We look for an effective hole mass of 1.72 mₑ, within 0.20 mₑ, among 9 crystals of space group P-4m2 that contain oxygen. Each candidate gets its own r2SCAN calculation in GPAW. Below are the candidates with their band gap, taken from earlier calculations.

| candidate | band gap (eV) |
|---|---|
| Hf4SiGeSn2O16 | 3.912 |
| TaBiO4 | 1.419 |
| ZnCdO2 | 0.341 |
| LaNbO4 | 1.765 |
| LuTaO4 | 2.541 |
| Hf4Ti2SiGeO16 | 4.313 |
| Zr2Hf4SiGeO16 | 4.459 |
| YNbO4 | 2.128 |
| YTaO4 | 2.865 |

We rely on a trend seen in crystals of space group P-4m2 that contain oxygen. There, the effective hole mass is mostly larger when the band gap is larger. The trend applies only to crystals of space group P-4m2 that contain oxygen.

First comes YTaO4. The calculated effective hole mass is 1.38 mₑ.

The result is below the target, so we pick a crystal with a larger band gap. This is Hf4Ti2SiGeO16, with 4.313 eV. It yields 5.66 mₑ.

Since the result is too high, the next choice is Hf4SiGeSn2O16, with a smaller band gap of 3.912 eV. The calculation gives 1.48 mₑ.

The search ends without a match. The results so far and the search rule place the wanted band gap between 3.912 eV and 4.313 eV. None of the untried candidates falls in that range. The closest result was 1.48 mₑ, for Hf4SiGeSn2O16.